The aim is to identify, among 12 crystals that contain boron, a crystal whose density is 3.7 g/cm³ within 0.2 g/cm³. Calculations with rev-vdW-DF2 in Quantum ESPRESSO 7.5 are performed on one candidate at a time.

For all candidates, the mean atomic mass is available beforehand and appears in the table that follows.

| candidate | structure | mean atomic mass (u) |
|---|---|---|
| B7SbN8 | Amm2 | 19.3 |
| BSbN2 | Pmma | 40.1 |
| In2B4PN5 | P3m1 | 31.2 |
| B3SbN4 | P-6m2 | 26.3 |
| LiAuB2C2 | P-3m1 | 41.6 |
| BS | wurtzite | 21.4 |
| BS | P-3m1 | 21.4 |
| Al3B5N8 | Amm2 | 15.4 |
| Al3B3AsN5 | Amm2 | 21.5 |
| GaB5Sb3N3 | P-6m2 | 44.3 |
| AlB3As2N2 | Pmm2 | 29.7 |
| NbBSe | R-3m | 60.9 |

Among crystals that contain boron, previous calculations indicate that a higher mean atomic mass generally accompanies a higher density. The search is directed accordingly.

1. The initial candidate, BSbN2, gives a value of 5.2 g/cm³.
2. This result is too high, so a crystal with a lower mean atomic mass is taken next: B3SbN4, whose mean atomic mass is 26.3 u. It gives 3.9 g/cm³.

This crystal thus satisfies the condition of the search, which ends here.